The task is to find the strain along [1-100] under uniaxial stress at which ZrHfS4 (P-3m1) has a band gap of 1.57 eV, within 0.01 eV, using GLLB-SC calculations in GPAW. The structures themselves come from an earlier relaxation with PBE+D3(BJ). Not every setting is open to calculation. Runs can be carried out at -2.4, -1.6, -0.8 and 0 % only.

Starting at 0 %, the calculation gives 1.66 eV. With the first run at a limit of the range and its value too high, the remaining candidates all lie on one side. Trying -0.8 % next gives 1.62 eV. A linear estimate puts the target at about -1.80 %. With -1.6 % as the closest available setting, the calculation returns 1.57 eV. That meets the target within the tolerance, so no further runs are needed.